**Finding the pressure at which MgZn3Se2S2 (P3m1) reaches a target lattice parameter c**

We look for the pressure that brings the lattice parameter c of MgZn3Se2S2 (P3m1) to 12.477 Å (tolerance 0.020 Å), using PBEsol in GPAW. Runs are possible only at 0, 2, 4 and 8 GPa.

At 0 GPa, the first result is 12.885 Å. The value so far is too high. Since pressure usually shortens the lattice parameters, the next run uses 2 GPa. It gives 12.766 Å. A linear estimate places the target at about 6.9 GPa. Since 8 GPa is the nearest available setting, the next run uses it and gives 12.484 Å. The setting 8 GPa meets the target with 12.484 Å.